Search among 17 crystals that contain manganese for a density of 4.94 g/cm³, within 0.40 g/cm³. Each density is calculated separately, with MACE-MPA-0 in MACE. The table gives the mean atomic mass, known for all candidates.

```json
[
  {"candidate": "Mn2Co2SiGe", "structure": "P-6m2", "mean atomic mass (u)": 54.74},
  {"candidate": "MnFe7B4", "structure": "Cmm2", "mean atomic mass (u)": 40.76},
  {"candidate": "MnFePt6", "structure": "P4/mmm", "mean atomic mass (u)": 160.16},
  {"candidate": "Mn2FeSn", "structure": "Ama2", "mean atomic mass (u)": 71.11},
  {"candidate": "MnSnS3", "structure": "R3", "mean atomic mass (u)": 53.97},
  {"candidate": "Mn3Ga2Co3", "structure": "R-3m", "mean atomic mass (u)": 60.13},
  {"candidate": "MnRu3", "structure": "P6_3/mmc", "mean atomic mass (u)": 89.54},
  {"candidate": "MnFe2NiGe2", "structure": "P3m1", "mean atomic mass (u)": 61.76},
  {"candidate": "MnNiB2P2", "structure": "Pm", "mean atomic mass (u)": 32.87},
  {"candidate": "MnAl4Ni3", "structure": "P4/mmm", "mean atomic mass (u)": 42.37},
  {"candidate": "MnFeB2", "structure": "I-4m2", "mean atomic mass (u)": 33.10},
  {"candidate": "BaMnPbAs", "structure": "Imm2", "mean atomic mass (u)": 118.60},
  {"candidate": "KMnP", "structure": "P4/nmm", "mean atomic mass (u)": 41.67},
  {"candidate": "MnCuSb", "structure": "I-4m2", "mean atomic mass (u)": 80.08},
  {"candidate": "Mn3GaN", "structure": "Pm-3m", "mean atomic mass (u)": 49.71},
  {"candidate": "MnCo2Ni2Pt3", "structure": "P4mm", "mean atomic mass (u)": 109.43},
  {"candidate": "MnZnTe2", "structure": "P-3m1", "mean atomic mass (u)": 93.88}
]
```

For crystals that contain manganese, a higher mean atomic mass mostly goes with a higher density. We use this to pick the next candidate. The first candidate is MnFe2NiGe2. Its density comes out at 8.36 g/cm³. Too high. Next comes a crystal with a lower mean atomic mass, MnNiB2P2 (32.87 u). Result: 5.18 g/cm³. The tolerance is met, so this is the crystal we wanted.